The aim is to find which of 16 crystals that contain tantalum has a maximum zone-centre phonon frequency without LO shift of 623.6 cm⁻¹ within 20.0 cm⁻¹. Calculations with MACE-MPA-0 in MACE treat the candidates one after the other. We list the mean nearest-neighbour distance of all candidates, taken from earlier calculations, in the table below.

```
candidate          structure  mean nearest-neighbour distance (Å)
ZrTaSiGe                Pmmm                               2.6745
SrTaO3      cubic perovskite                               2.1988
TaNbWP3                 P3m1                               2.4713
KTaO3       cubic perovskite                               2.1822
HfTaNb2C4             P4/mmm                               2.2641
TaW6N7                   R-3                               2.1320
TiTaPb2O6               I4/m                               2.1617
Ta2NbRuO8               Cmmm                               2.0148
Ta4NbW3C4                 Pm                               2.1514
Ba2TaOsO6             P4/mmm                               2.1852
TaGaAs                    C2                               2.6432
TiTaNb2C4               P3m1                               2.1053
Ta3NbN4O4                 Cm                               1.9638
HfTaNb5N7                 Cm                               2.1767
Rb2ScTa2O8            P4/mmm                               2.2543
TaNb3N4                 P3m1                               1.9670
```

The choice of candidates follows a trend seen in earlier results for crystals that contain tantalum. In these, a larger mean nearest-neighbour distance usually comes with a lower maximum zone-centre phonon frequency without LO shift.

The first candidate is TaNbWP3, whose maximum zone-centre phonon frequency without LO shift comes out at 288.0 cm⁻¹. The result lies below the target, which points to TiTaNb2C4 with its smaller mean nearest-neighbour distance of 2.1053 Å. It yields 589.4 cm⁻¹. A linear estimate from the last two results places the target near a mean nearest-neighbour distance of 2.0638 Å. The nearest remaining candidate, Ta2NbRuO8 with 2.0148 Å, yields 633.3 cm⁻¹. This crystal is therefore the one we look for, and the search ends.